### The change in volume per atom of InCu2Ag (F-43m) as a function of pressure

I looked for the pressure at which InCu2Ag (F-43m) has a change in volume per atom of -2.297 %, allowing 0.300 % either way, and used WC in SIESTA 5.4.2 for every run. The settings are limited to 2, 4, 6 and 8 GPa, so any run has to use one of them.

The first run, at 8 GPa, gave -5.340 %. My first run used a setting at one end of the available range, and its value was already too low. That left only the settings on one side, so I ran 6 GPa next, which gave -4.131 %.

Since the last step helped but fell short, I moved on to 2 GPa, which gave -1.565 %. The last two runs put the target at about 3.1 GPa on a straight line. At 4 GPa, the nearest available setting, I got -2.953 %. No setting met the tolerance. The target of -2.297 % lies between the results for 2 GPa and 4 GPa, which are neighbouring settings, but neither result is close enough. The closer of the two is 4 GPa, at -2.953 %. A straight line between the two results reaches the target at about 3.1 GPa.

I collect all the runs from this section in the following table, in the order in which they were made.

| pressure (GPa) | change in volume (%) |
|---|---|
| 8 | -5.340 |
| 6 | -4.131 |
| 2 | -1.565 |
| 4 | -2.953 |